For Pt6Si2Ge (P-6), the strain along [0001] under uniaxial stress is sought at which the transverse strain comes to -0.69 % (within 0.07 %). Calculations with PET-OMat-S in UPET were used for this. The available settings are limited to -2, -1, +1 and +2 %.

The first run, at +1 %, gives -0.35 %. The value so far is too high. Since a crystal that is stretched in one direction usually shrinks across it, the next run uses +2 %, which gives -0.67 %. That lies within the tolerance, and no further runs were needed.